Search among crystals that contain magnesium for a given density

Of 10 crystals that contain magnesium, one is sought whose density comes to 4.16 g/cm³, within 0.09 g/cm³. Each candidate is calculated in turn with PBEsol in VASP 6.6.1. For each candidate, the mean atomic mass is already available:

```json
[
  {"candidate": "MgSnP2C2", "structure": "Pmm2", "mean atomic mass (u)": 38.16},
  {"candidate": "Na4MgZn3As4", "structure": "I-42m", "mean atomic mass (u)": 51.01},
  {"candidate": "MgIn2Se2S2", "structure": "C2", "mean atomic mass (u)": 68.00},
  {"candidate": "Mg2Pb", "structure": "CdI2 type", "mean atomic mass (u)": 85.27},
  {"candidate": "Mg3HgSe2S2", "structure": "Amm2", "mean atomic mass (u)": 61.95},
  {"candidate": "Mg2Hg2Te3Se", "structure": "Pm", "mean atomic mass (u)": 113.95},
  {"candidate": "MgZn3CdTe5", "structure": "R3m", "mean atomic mass (u)": 97.09},
  {"candidate": "Mg3Si", "structure": "P6_3/m", "mean atomic mass (u)": 25.25},
  {"candidate": "MgCo", "structure": "WC type", "mean atomic mass (u)": 41.62},
  {"candidate": "MgAl4CdO8", "structure": "F-43m", "mean atomic mass (u)": 26.62}
]
```

Among crystals that contain magnesium, a higher mean atomic mass has mostly gone with a higher density in earlier results, and the search uses this as a guide.

The first candidate is Mg2Hg2Te3Se, with a density of 5.84 g/cm³. The value is too high. With a lower mean atomic mass of 68.00 u, MgIn2Se2S2 is next and gives 4.29 g/cm³. A straight line through the last two results puts the target at a mean atomic mass of about 64.15 u. Of the crystals left, Mg3HgSe2S2 comes nearest (61.95 u) and gives 4.12 g/cm³. Its result meets the target of 4.16 g/cm³ within the tolerance, and the search among the crystals ends.